# CdZnS2 (P-4m2): share of S replaced by Se for a specified density

At which share of S replaced by Se does CdZnS2 (P-4m2) have a density of 4.339 g/cm³, within 0.040 g/cm³? This is determined with PET-OMat-S calculations in UPET 0.3.1. Only the following settings are available for runs: 0, 25, 50, 75 and 100 %.

A first calculation at 25 % yields 4.613 g/cm³. The value is above target. To find the direction, the next run is at 0 %: 4.362 g/cm³. That meets the target within the tolerance. The search stops here after two runs.